Which of 10 crystals that contain tin has a band gap of 2.65 eV, within 0.07 eV? To answer this, we calculate the band gap with PBE+D3 in GPAW 26.7.0, one candidate at a time. These calculations start from structures that had been relaxed with r2SCAN, not with the method used for the values themselves.

For each candidate we already know the mean atomic mass, as the following table shows.

```
candidate   structure  mean atomic mass (u)
Si4Ge3SnC2         Cm                 47.30
MgSnAs2         I-42d                 73.21
MgSnO2         P4_2mc                 43.75
Si2GeSnO8        Immm                 31.29
ZnSnSbAs          P-4                 95.19
MgSnO2           Imma                 43.75
SnS2            Fd-3m                 60.94
CsSnI2Br       P4/mmm                117.06
Zn3Sn          I4/mmm                 78.71
Ge15Sn           P3m1                 75.51
```

Earlier results for crystals that contain tin show that those with a higher mean atomic mass mostly have a smaller band gap, and this guides the choice of candidates.

First we calculate MgSnAs2 and obtain 0.55 eV. That is too low, so the next candidate should have a lower mean atomic mass: Si2GeSnO8, at 31.29 u. It gives 2.60 eV. With this result the search ends: this crystal is the one that was looked for.